We wish to know the share of S replaced by Te at which the lattice parameter b of In2SeS (R3m) comes to 4.199 Å, give or take 0.010 Å. Calculations with PET-OMat-S+D3(BJ), carried out in UPET 0.3.1, will settle the question. The calculations can be carried out only at the following settings: 0, 33.3, 66.7 and 100 %.

We begin at 66.7 % and obtain 4.110 Å. The value is below the target. One run alone does not show the direction to move in, so we try 33.3 % next and obtain 4.033 Å. The last step went the wrong way, so the next run is on the other side, at 100 %. It gives 4.195 Å. This lies within the tolerance, so we are finished after three runs.

The runs described above are listed in the table below, in the order in which they were carried out.

| share replaced (%) | b (Å) |
|---|---|
| 66.7 | 4.110 |
| 33.3 | 4.033 |
| 100 | 4.195 |